A crystal with the wanted formation energy among crystals that contain niobium

Among 8 crystals that contain niobium, I looked for one with a formation energy of -0.311 eV/atom, within 0.050 eV/atom, calculating one at a time with r2SCAN in GPAW. I have listed the mean nearest-neighbour distance for every candidate below, as known from earlier calculations.

\begin{tabular}{lr}
\hline
candidate & mean nearest-neighbour distance (Å) \\
\hline
TiTaNb2Ir8 (R3m) & 2.6362 \\
Nb2InC (P6\_3/mmc) & 2.3987 \\
TaNb3As2P2 (Cm) & 2.5588 \\
Nb6AlPb (Pm-3) & 2.6282 \\
KLaNb2O6 (I-42m) & 2.1527 \\
TaNbP2 (P1) & 2.5337 \\
Hf4Nb2CN5 (P-3m1) & 2.2266 \\
Nb6AlSb (Pm-3) & 2.6444 \\
\hline
\end{tabular}

To choose, I relied on what earlier results show for crystals that contain niobium: where the mean nearest-neighbour distance is larger, the formation energy is mostly higher too.

1. The first candidate was Hf4Nb2CN5, and its formation energy came out as -1.508 eV/atom.
2. With the result too low, TaNbP2 came next because of its larger mean nearest-neighbour distance (2.5337 Å). It gave -1.074 eV/atom.
3. That is too low, so the next candidate needed a larger mean nearest-neighbour distance: Nb6AlSb, with 2.6444 Å. It gave -0.288 eV/atom.

Since this is within the tolerance, this crystal is the answer, found after three runs.